We search 10 crystals of space group R3m that contain arsenic for an elastic constant C33 of 113 GPa, within 1 GPa. Each candidate needs its own calculation. These use GFN1-xTB in tblite. Earlier calculations give the volume per atom of every candidate. These values are listed below.

```json
[
  {"candidate": "Ga5SbAs3P", "volume per atom (Å³)": 24.7},
  {"candidate": "In4As3P", "volume per atom (Å³)": 27.7},
  {"candidate": "Al3In2AsP4", "volume per atom (Å³)": 23.4},
  {"candidate": "Al5AsP4", "volume per atom (Å³)": 21.5},
  {"candidate": "Al3Ga2As5", "volume per atom (Å³)": 22.6},
  {"candidate": "GaIn4As2P3", "volume per atom (Å³)": 26.0},
  {"candidate": "Al3Ga2AsP4", "volume per atom (Å³)": 21.9},
  {"candidate": "B4As2PN", "volume per atom (Å³)": 11.1},
  {"candidate": "Al3Ga2As2P3", "volume per atom (Å³)": 22.1},
  {"candidate": "AlIn6As3P4", "volume per atom (Å³)": 26.2}
]
```

Earlier data on crystals of space group R3m that contain arsenic help here. In these, the elastic constant C33 is mostly lower where the volume per atom is larger. This tells us which candidate to try.

Al3Ga2As2P3 is calculated first. Its elastic constant C33 is 127 GPa. Too high. We move to a larger volume per atom and choose Al3Ga2As5 (22.6 Å³). The result is 113 GPa. The value agrees with 113 GPa within the tolerance. So this crystal is the one we wanted.